The task is to find the biaxial strain in the (001) plane at which MgGeO3 (C2/m) has a minimum direct gap of 3.085 eV, within 0.020 eV. The calculations are carried out with PBEsol in GPAW. The runs are restricted to -2, -1, 0, +1 and +2 %, and no other settings can be used.

Starting at 0 %, we obtain 2.914 eV.

This lies below the target, and one point alone does not tell us which way to move. At −1 % we obtain 2.998 eV.

A straight line through the last two runs reaches the target at about −2.0 %. The nearest available setting is −2 %, which gives 3.079 eV.

This result is close enough to the target, so no further runs are needed.

The table below lists every run described above, in the order in which they were carried out.

| strain (%) | minimum direct gap (eV) |
|---|---|
| 0 | 2.914 |
| −1 | 2.998 |
| −2 | 3.079 |